We search 10 crystals that contain nitrogen for a maximum zone-centre phonon frequency without LO shift of 472.87 cm⁻¹, within 9.00 cm⁻¹. Candidates are calculated one by one with PET-MAD-S 1.6 in UPET. Each candidate's mean nearest-neighbour distance, taken from earlier calculations:

| candidate | structure | mean nearest-neighbour distance (Å) |
|---|---|---|
| LiTa2BiN4 | I-4m2 | 2.19 |
| Cu2NF | P-4m2 | 1.93 |
| HfNb2MoN4 | Pmm2 | 2.20 |
| TiMo3N4 | P-6m2 | 2.14 |
| HfAlN2F | P-6m2 | 1.92 |
| ZrN | rock salt | 2.30 |
| Zr3TiN2 | Amm2 | 2.18 |
| Nb2MoCN2 | P3m1 | 2.21 |
| InCu2N | Cmcm | 2.08 |
| HfTi2V2N5 | Immm | 2.09 |

Among crystals that contain nitrogen, those with a larger mean nearest-neighbour distance mostly have a lower maximum zone-centre phonon frequency without LO shift, according to earlier results. The search follows this. First comes InCu2N, with a result of 776.49 cm⁻¹. This lies above the target. We move to a larger mean nearest-neighbour distance and pick ZrN (2.30 Å). It gives 475.69 cm⁻¹. The target was 472.87 cm⁻¹, and this crystal meets it. We stop after two runs.